The aim is to find, among 11 crystals that contain sulfur, one with a maximum zone-centre phonon frequency without LO shift of 254.96 cm⁻¹, to within 5.00 cm⁻¹. The maximum zone-centre phonon frequency without LO shift is calculated with LDA in SIESTA 5.4.2, one candidate at a time. The table sets out the volume per atom of every candidate, as known from earlier calculations.

| candidate | structure | volume per atom (Å³) |
|---|---|---|
| SnSO | P2_13 | 15.70 |
| SrGeS3 | cubic perovskite | 21.49 |
| HfSnSe3S | P3m1 | 23.08 |
| Sn3Se5S | P31m | 24.41 |
| CdS | zinc blende | 24.08 |
| Cu2HgGeS4 | I-42m | 19.24 |
| Li2Ag4S3 | P-3m1 | 16.42 |
| ZnPbS2 | Pmmn | 20.44 |
| ReSeS | P-6m2 | 17.64 |
| In4TeSe2S | R3m | 28.84 |
| MoSnS4 | P-4m2 | 18.64 |

For crystals that contain sulfur, earlier data link a larger volume per atom to a lower maximum zone-centre phonon frequency without LO shift in most cases, and this steers the selection.

The first candidate is HfSnSe3S, with a maximum zone-centre phonon frequency without LO shift of 328.54 cm⁻¹.

Above target. Next is In4TeSe2S, whose volume per atom is larger, at 28.84 Å³. It returns 254.88 cm⁻¹.

The search ends with this crystal, which meets the target after two runs.